The aim is a volume per atom of 10.53 Å³ (tolerance 0.04 Å³) for AlInO3 (R3c), to be reached by varying the share of Al replaced by Ga. Calculations use MACE-MPA-0 in MACE. The accessible settings are restricted to 0, 25, 50, 75 and 100 %.

At 50 %, the initial calculation yields 10.99 Å³. This is too high, and one run does not show which direction lowers it. A second run at 100 % gives 11.43 Å³. That step was in the wrong direction. A run on the opposite side, at 0 %, yields 10.55 Å³. This lies within the tolerance, and the search ends after three runs.

All runs described above are listed below in the order performed.

```
share replaced (%),volume per atom (Å³)
50,10.99
100,11.43
0,10.55
```